We ask at which biaxial strain in the (11-20) plane the mean nearest-neighbour distance of VPbS2 (P6_3/mmc) reaches 2.472 Å within 0.003 Å, and answer this with PET-MAD-S 1.6 calculations in UPET 0.3.1. We compute this quantity only at -3, -2, -1 and 0 %.

The search begins at 0 %, which yields 2.512 Å. With the current value too high, we turn to −1 %, because stretching a crystal usually moves its atoms apart. This run yields 2.492 Å. Drawing a straight line through the two latest results places the target at about −2.0 %. At the nearest setting, −2 %, we find 2.472 Å. The result meets the tolerance, and no further runs are needed.